Using GFN1-xTB in tblite 0.8.0, we searched for the strain along [100] under uniaxial stress that brings the mean nearest-neighbour distance of Al2GaAs2P (Cm) to 2.4087 Å, with a tolerance of 0.0008 Å. The calculations could only be carried out at 0, +1.2, +2.4 and +3.6 %, so the answer has to be read from these settings.

At 0 %, the first calculation returned 2.3973 Å.

The value obtained so far was too low, and since stretching a crystal usually moves its atoms apart, the search moved to +2.4 %, which gave 2.4090 Å. That is close enough to the target of 2.4087 Å, and no further runs were needed.